Which of 11 crystals that contain lead had an elastic constant C33 of 56 GPa, within 6 GPa? The elastic constant C33 was calculated for one candidate at a time with PET-OMat-S in UPET 0.3.1.

Earlier calculations had already given the volume per atom of each candidate, as listed below.

```
candidate    structure  volume per atom (Å³)
CdPbTe2           R-3m                32.028
K4PbP2            R-3m                39.151
Ge3Pb2C3          P3m1                17.601
Si7Pb3           I-4m2                25.832
Al2SnPbO6       P4/mmm                10.778
HfPbH6            R-3m                 9.043
IrPb         NiAs type                21.689
Y2MnFePb2        P-4m2                23.624
LaPbBi2         P4/mmm                31.465
CdNi6Hg2Pb3      P-6m2                18.263
Pb4TeSe2S       P4/mmm                30.755
```

Earlier results for crystals that contain lead showed that those with a larger volume per atom mostly had a lower elastic constant C33, and this guided the choice.

K4PbP2 was calculated first. Its elastic constant C33 came to 29 GPa.

That was too low, so the next candidate had a smaller volume per atom: CdPbTe2, with 32.028 Å³. It gave 60 GPa.

The match was close enough to 56 GPa, and the search among the crystals ended with this one.